Selecting from crystals of four elements by mean nearest-neighbour distance

Target: a mean nearest-neighbour distance of 2.0125 Å, within 0.0300 Å. Candidates: 8 crystals of four elements. Method: PBEsol in VASP, one candidate per run.

The mean atomic mass is known for every candidate. It is listed below.

<table>
<tr><th>candidate</th><th>structure</th><th>mean atomic mass (u)</th></tr>
<tr><td>BaHfFe2O6</td><td>R3</td><td>52</td></tr>
<tr><td>In2Ni6CuAu3</td><td>Pmm2</td><td>103</td></tr>
<tr><td>BaMgBiCl</td><td>P4/nmm</td><td>102</td></tr>
<tr><td>Zn3HgTe2S2</td><td>P3m1</td><td>90</td></tr>
<tr><td>Ta2Co3PtRu2</td><td>C2/m</td><td>117</td></tr>
<tr><td>NaSc2HgTe4</td><td>P4/mmm</td><td>103</td></tr>
<tr><td>TiIr2WO8</td><td>Cmm2</td><td>62</td></tr>
<tr><td>Co3RuSi2Ge2</td><td>Cm</td><td>60</td></tr>
</table>

This trend holds for crystals of four elements in earlier results: a higher mean atomic mass mostly means a larger mean nearest-neighbour distance. It guides the next choice.

For In2Ni6CuAu3, the first candidate, the mean nearest-neighbour distance is 2.4779 Å.

Too high, so a crystal with a lower mean atomic mass is tried: Co3RuSi2Ge2, at 60 u, which gives 2.3421 Å.

This is too high, so a crystal with a lower mean atomic mass is next: BaHfFe2O6, with 52 u. It gives 2.0214 Å.

This crystal is the one sought, and the search stops.